### Search among crystals that contain arsenic for a crystal with a specified band gap

We searched 11 crystals that contain arsenic for a crystal whose band gap equals 0.326 eV to within 0.070 eV, calculating one candidate at a time with r2SCAN+D4 in VASP.

The search was guided by the known mean atomic mass of each candidate, given in the table below.

| candidate | structure | mean atomic mass (u) |
|---|---|---|
| GaInAs2 | P-4m2 | 83.6 |
| In2AsP | R-3m | 83.9 |
| Al2AsP | R3m | 40.0 |
| In4SbAs2P | R3m | 95.2 |
| GaBAsN | P-6m2 | 42.4 |
| AlGa2As3 | P3m1 | 65.2 |
| Ga2AsN | P-4m2 | 57.1 |
| AlGa4As3N2 | R3m | 55.9 |
| Ga2InAs3 | P6_3mc | 79.8 |
| GaAlAs2 | P3m1 | 61.6 |
| Al5GaAs5P | Cm | 50.9 |

Among crystals that contain arsenic, earlier results showed that the band gap was mostly smaller where the mean atomic mass was higher, and candidates were chosen accordingly.

1. Starting with AlGa2As3, we obtained 1.318 eV.
2. The result was too high, so a crystal with a higher mean atomic mass was chosen next: In4SbAs2P, with a mean atomic mass of 95.2 u. It gave 0.000 eV.
3. The straight line through the previous two results reached the target at a mean atomic mass of about 87.8 u. Among those left, In2AsP was nearest, at 83.9 u, and its result was 0.000 eV.
4. The next candidate, Ga2InAs3, was chosen for its lower mean atomic mass of 79.8 u, because the previous value was too low. It gave 0.346 eV.

This crystal was therefore the one sought, and the search ended.